The objective was a mean nearest-neighbour distance of 2.634 Å (tolerance 0.001 Å) for In4SbAsP2 (P1), adjusted through the share of Sb replaced by Bi. Runs were done in UPET with PET-OMat-S. Runs were possible only at 0, 33.3, 66.7 and 100 %.

At 66.7 %, the initial run yielded 2.637 Å. Too high. A further run at 100 % was made to establish the direction and returned 2.641 Å. A straight line through the last two runs reached the target at about 42 %. The nearest available setting was 33.3 %, which gave 2.634 Å. That value lay within the tolerance, and the search was closed.

A complete log of the runs, in order of execution, follows.

| share replaced (%) | mean nearest-neighbour distance (Å) |
|---|---|
| 66.7 | 2.637 |
| 100 | 2.641 |
| 33.3 | 2.634 |